## Locating a target mean nearest-neighbour distance among crystals that contain lanthanum

The question is which of 9 crystals that contain lanthanum has a mean nearest-neighbour distance of 3.33 Å, within 0.04 Å. The mean nearest-neighbour distance is calculated for one candidate at a time with r2SCAN in the unnamed code. For every candidate, the known mean atomic mass is given in the following table.

| candidate | mean atomic mass (u) |
|---|---|
| LaNi (Cmcm) | 98.80 |
| La5Pb3 (P6_3/mcm) | 164.52 |
| La2MnGaO6 (R-3) | 49.85 |
| KLaH2 (P-3m1) | 45.01 |
| LaNbO4 (P-4m2) | 49.30 |
| LaTaSi2O8 (I-4m2) | 42.00 |
| La5ScO9 (Cm) | 58.90 |
| La2AlRuO6 (Fm-3m) | 50.19 |
| La5Pb3C (P6_3/mcm) | 147.57 |

In earlier results for crystals that contain lanthanum, the mean nearest-neighbour distance is mostly larger where the mean atomic mass is higher. This is used to choose the next candidate.

The first candidate is La2AlRuO6, with a mean nearest-neighbour distance of 2.05 Å. Since the result is below the target, the next candidate has a higher mean atomic mass. The choice is La5Pb3 (164.52 u), which gives 3.33 Å. This crystal is the one the search was looking for, found after two runs.